We look for the pressure that gives PbO (Pbcm) a lattice parameter a of 5.6645 Å, to within 0.0200 Å. Each run is a rev-vdW-DF2 calculation in VASP. We may pick from 0, 1, 2, 3 and 4 GPa. No other setting can be run.

Run one is at 0 GPa. It yields 5.9418 Å. We know that pressure usually shortens the lattice parameters. The current value is too high. This points to 1 GPa as the next setting. The result is 5.8164 Å.

Next comes a linear estimate. The last two runs point to about 2.2 GPa. At 2 GPa, the closest setting, the result is 5.7334 Å. By a straight line through the last two points, the target lies at about 2.8 GPa. The run at 3 GPa, the nearest setting, gives 5.6736 Å. This is within the tolerance. The search ends.